**Finding the shear strain ε_xy that gives SiC (zinc blende) its target band gap**

We want the shear strain ε_xy at which the band gap of SiC (zinc blende) comes to 1.19 eV, give or take 0.01 eV. Calculations with PBE in the unnamed code should tell us. The choice is restricted to the settings we can actually run, which are 0, +0.29, +0.57, +0.86, +1.14, +1.43, +1.71 and +2 %.

Our first run is at 0 %. It comes out at 1.37 eV. Run one was already at the end of the range, and the value was too high. That leaves one direction to go, so the next run used +0.29 %. Result: 1.34 eV. The straight line through the two most recent runs hits the target around +1.74 %. At +1.71 %, the nearest available setting, we get 1.15 eV. From the last two runs, a linear estimate lands at about +1.41 %. The closest setting we can use is +1.43 %. Result: 1.19 eV. That is inside the tolerance, so the search stops here after four runs.